Question: which of the 8 crystals of space group I4/mmm reaches a maximum atomic orbital moment of 0.077 μB, within 0.003 μB? It is answered by calculating one candidate at a time with PBEsol+SOC in VASP. All structures come from an earlier relaxation with r2SCAN, a different method.

Known maximum atomic spin moments of the candidates, from earlier calculations, are listed below.

\begin{tabular}{lr}
\hline
candidate & max. spin moment of an atom (μB) \\
\hline
La2NiO4 & 0.67 \\
Sc2Zn4FeGe2 & 2.20 \\
Ba2Fe2Se2Br2O & 3.42 \\
MnCo5Pd2 & 3.26 \\
MnCo5Ni2 & 2.86 \\
MnCo5Pt2 & 3.09 \\
FeCo4Ni4 & 2.63 \\
Ca2VO4 & 0.70 \\
\hline
\end{tabular}

Earlier results for crystals of space group I4/mmm show that those with a larger maximum atomic spin moment mostly have a larger maximum atomic orbital moment. This guides the choice of the next candidate.

1. Starting with Sc2Zn4FeGe2, the result is 0.069 μB.
2. To bring the value up, FeCo4Ni4 is taken next, since its maximum atomic spin moment is larger (2.63 μB). The result is 0.076 μB.

This is the crystal that was looked for, so the search ends here.